The target is a volume per atom of 14.30 Å³ for WO3 (ReO3 type), within 0.02 Å³. The corresponding strain along [001] under uniaxial stress is located by a sequence of SevenNet-l3i5 calculations in SevenNet. The available runs are restricted to -1.6, -0.8, 0, +0.8 and +1.6 %, and no intermediate settings can be computed.

At +1.6 %, the first calculation yields 14.61 Å³.
The current value is too high. It is known that stretching a crystal usually gives it more volume. The search therefore moves to +0.8 %, which yields 14.51 Å³.
A linear estimate from the last two runs gives about -0.88 %. Since -0.8 % is the nearest available setting, it is used next, yielding 14.30 Å³.
The target, 14.30 Å³, is thus reached within the tolerance after three runs.